To find the strain along [100] under uniaxial stress at which SiGeSn2 (Cm) has a volume per atom of 28.58 Å³, within 0.02 Å³, a series of PBE calculations was run in GPAW. Runs can be performed at -0.8, 0, +0.8 and +1.6 %, and at no settings in between.

A first calculation at +0.8 % returns 28.85 Å³.

At this point the result is too high. It is known that stretching a crystal usually gives it more volume. This points the search toward -0.8 %, where the value is 28.59 Å³. This is within the tolerance of the target, so the search ends here.